In this part I wanted to find out at which biaxial strain in the (111) plane the volume per atom of AlRu (CsCl type) reaches 13.165 Å³, within 0.030 Å³. To answer this I ran calculations with PET-MAD-S 1.6 in UPET. Only -1.5, -0.75, 0, +0.75 and +1.5 % could be used as settings in my runs.

My first run, at -1.5 %, gave 12.976 Å³.

Because stretching a crystal usually gives it more volume, and my value was too low, I tried -0.75 % next and obtained 13.104 Å³.

That step was in the right direction, though not large enough, so I kept going to 0 %. There I got 13.239 Å³.

So the search ended here. The settings -0.75 % and 0 % are next to each other, and their results bracket 13.165 Å³ without either being close enough. I report -0.75 % as the closest, with 13.104 Å³. Drawing a straight line between the two results, I estimate that the target would be reached at about -0.41 %.